Calculations with MACE-MPA-0 in MACE 0.3.16 were run for PtRhMo2 (Pmm2) to find the biaxial strain in the (100) plane giving an in-plane stress of 5.92 GPa, within 0.60 GPa. Runs were limited to -1.6, -0.8, +0.8 and +1.6 %, and the answer was sought among these settings only.

Starting at −1.6 %, the calculation returned −6.62 GPa. The value at that point was too low. Since more stretching needs more tensile stress, the next run used −0.8 %, which gave −3.34 GPa. From the last two runs, a linear estimate placed the target near +1.46 %. We used the closest available setting, +1.6 %, and obtained 6.27 GPa. This met the requirement, and no further runs were made.